Which of the crystals that contain silver has the minimum direct gap we need

The question for this entry: which of 9 crystals that contain silver has a minimum direct gap of 1.796 eV, within 0.060 eV? We calculate the minimum direct gap with G0W0@r2SCAN in VASP, one candidate at a time. Before these calculations, all structures had been relaxed with r2SCAN. The candidates and their known mean atomic mass are listed in the table below.

\begin{tabular}{lrr}
\hline
candidate & structure & mean atomic mass (u) \\
\hline
Ag2Se & Cmcm & 98 \\
TaNbAg2O6 & R3 & 59 \\
ScGaAg2S4 & I-42m & 57 \\
Ag4SiGeS6 & P1 & 60 \\
Ag2Te & Cmcm & 114 \\
GaInAg2S4 & I-42m & 66 \\
AgHgSI & Pmma & 117 \\
Ag6AsPS8 & Pm & 63 \\
AlGaAg2S4 & I-42m & 55 \\
\hline
\end{tabular}

To pick candidates we lean on earlier results for crystals that contain silver: those with a higher mean atomic mass mostly have a smaller minimum direct gap. The first candidate is Ag2Se. Its minimum direct gap comes out as 1.217 eV. Since we fell short, we look for a lower mean atomic mass. GaInAg2S4, at 66 u, gives 1.473 eV. The result is below the target. We move to a lower mean atomic mass and pick ScGaAg2S4 (57 u), which gives 2.732 eV. From the two latest results, a straight line gives a mean atomic mass of roughly 64 u. Among those left, Ag6AsPS8 is nearest with 63 u, and its result is 1.811 eV. The result lies within the tolerance, so this crystal is the one we wanted.